## Search over pressure for a wanted change in volume per atom of Zn3P2 (Ia-3)

Using VASP with r2SCAN, the search determines the pressure at which the change in volume per atom of Zn3P2 (Ia-3) equals −15.72 %, within a tolerance of 0.50 %. Runs are possible only at the following settings: 5, 10, 15 and 20 GPa.

Starting at 15 GPa, the workflow obtains −13.08 %.

The value lies above the target. Since one run alone does not reveal the direction, a second run is made at 10 GPa, which gives −9.69 %.

From the last two points, a linear estimate places the target at roughly 18.9 GPa. The run at 20 GPa, the closest setting on offer, returns −15.94 %.

The result is within the tolerance, so the workflow accepts it and stops the search.